## Finding a crystal with a target transverse speed of sound among crystals of space group Cm that contain cadmium

We search 15 crystals of space group Cm that contain cadmium for a transverse speed of sound of 3.092 km/s, within 0.040 km/s, and calculate the transverse speed of sound for one candidate at a time with PET-MAD-S 1.6 in UPET.

For every candidate, the mean atomic mass is already known. The table shows these values.

```
candidate        mean atomic mass (u)
Cd2Cu4Si2Te3Se5                    82
Mg3Zn6Cd3Se4S8                     57
Zn2CdHgS4                          72
Mg2ZnCdTe4                         92
Mg2ZnCdS4                          44
Cd4TeS3                            84
Mg10Al3Cd                          31
Cd7Te5SeS                         110
Cd2HgSeS2                          95
InCd2SbS4Br2                       75
ZnCd5TeSe5                         96
Mg2ZnCdSe4                         68
ZnCd4SeS4                          72
Zn2Cd3Se2S3                        72
Cd2PbTe2Se                        128
```

Among crystals of space group Cm that contain cadmium, a higher mean atomic mass mostly goes with a lower transverse speed of sound, according to earlier results. This guides which candidate I pick next.

Our first calculation treats ZnCd4SeS4 and gives a transverse speed of sound of 1.929 km/s.

The value falls short of the target. We therefore try Mg10Al3Cd, which has a lower mean atomic mass of 31 u, and obtain 3.083 km/s.

The result falls within the tolerance, so this is the crystal the search is after.